**Crystals of space group Pm that contain silicon: selection of a crystal with a given volume per atom**

For 11 crystals of space group Pm that contain silicon, the task is to find one whose volume per atom equals 15.6 Å³ within 0.2 Å³, by calculating the volume per atom of single candidates in Quantum ESPRESSO with PBE.

Known values of the mean atomic mass for all candidates are given in the following table.

```json
[
  {"candidate": "Pt3IrSi4", "mean atomic mass (u)": 111.22},
  {"candidate": "Si3Ge3N8", "mean atomic mass (u)": 29.59},
  {"candidate": "Pd4SiGe3", "mean atomic mass (u)": 83.96},
  {"candidate": "ZrTi3Si4", "mean atomic mass (u)": 43.40},
  {"candidate": "Pt4SiGe3", "mean atomic mass (u)": 128.29},
  {"candidate": "ZrHfSi2O8", "mean atomic mass (u)": 37.82},
  {"candidate": "PdPt2RuSi4", "mean atomic mass (u)": 88.75},
  {"candidate": "HfSi2N4", "mean atomic mass (u)": 41.53},
  {"candidate": "VNi3Si3Ge", "mean atomic mass (u)": 47.99},
  {"candidate": "Ni4SiGe3", "mean atomic mass (u)": 60.09},
  {"candidate": "TiPt3Si4", "mean atomic mass (u)": 93.18}
]
```

The choice of candidates is guided by earlier results for crystals of space group Pm that contain silicon, in which a higher mean atomic mass mostly goes with a larger volume per atom.

1. HfSi2N4 was calculated first and yielded 12.6 Å³.
2. Being below the target, the result points to a higher mean atomic mass. For TiPt3Si4 (mean atomic mass 93.18 u), the calculation gave 15.5 Å³.

The target of 15.6 Å³ is thereby met within the tolerance, and this crystal is identified as the one sought.